### Finding the biaxial strain in the (10-10) plane that gives KIO3 (R3m) a chosen density

This part searches for a value of the biaxial strain in the (10-10) plane that brings the density of KIO3 (R3m) to 4.163 g/cm³. Results within 0.007 g/cm³ count as a match. The method is PBEsol, and the program is Quantum ESPRESSO. Runs are possible only at the following settings: -0.8, 0, +0.8 and +1.6 %.

At -0.8 %, the first run gives 4.206 g/cm³.

So far the result is too high. Since stretching a crystal usually lowers its density, the next setting should be 0 %. The run with 0 % gives 4.165 g/cm³.

This value is close enough to 4.163 g/cm³. No further runs are needed.